The ionisation energy was to come to 6.94 eV, within 0.08 eV, for one of 9 films with (010) faces that contain oxygen. The candidates were calculated singly with AM05 in SIESTA. These calculations used structures relaxed previously with PBEsol.

Values of the band gap from earlier calculations are given below for all candidates.

```
candidate       crystal structure    film  band gap (eV)
SiGeAs2O(010)                  Cc   6.3 Å           0.93
Ge2PNO(010)                    Cc   9.3 Å           1.30
Ba2TaBiO6(010)               C2/m   6.0 Å           3.16
TaNbO5(010)                    Cm   9.6 Å           1.95
YTaO4(010)                   P2/c   5.4 Å           4.63
MgSnO2(010)                P2_1/m   5.3 Å           1.45
VTlO3(010)                   Pbcm  21.9 Å           2.66
ZrO2(010)                    Pnma   3.4 Å           4.25
TaAlO4(010)                  Pbcn  11.3 Å           3.23
```

Earlier results for films with (010) faces that contain oxygen showed that those with a larger band gap mostly had a higher ionisation energy. This guided the choice of candidates.

The calculation for YTaO4(010), taken first, gave 7.44 eV. Being too high, the result pointed to a smaller band gap. TaAlO4(010) (3.23 eV) was calculated next and gave 6.90 eV. This one fell within the tolerance and was taken as the result of the search for 6.94 eV.